Determination of the pressure that gave NaLiBrCl (R3m) the wanted minimum direct gap

Calculations with optB88-vdW in CP2K were run to find the pressure that brought the minimum direct gap of NaLiBrCl (R3m) to 4.55 eV within 0.01 eV. The available runs covered 0, 0.5, 1 and 1.5 GPa, and nothing in between or beyond.

Run one was done at 0 GPa and gave 4.49 eV. The search started from an end setting, where the value was found to be too low. This left settings on one side only. 0.5 GPa followed and yielded 4.55 eV. This satisfied the target value, 4.55 eV, within the tolerance. The search was stopped after two runs.